The minimum direct gap of Au2BrCl (I4_1md) should come to 2.02 eV (tolerance 0.01 eV). The biaxial strain in the (001) plane is varied, and each setting is calculated with PBE in VASP. Calculations are limited to -3.6, -2.4, -1.2 and 0 %.

Starting at -2.4 %, the calculation gives 2.05 eV. Since the value is too high and the trend is unknown, a test run follows at -1.2 %: 2.02 eV. Close enough to 2.02 eV. Stopped after two runs.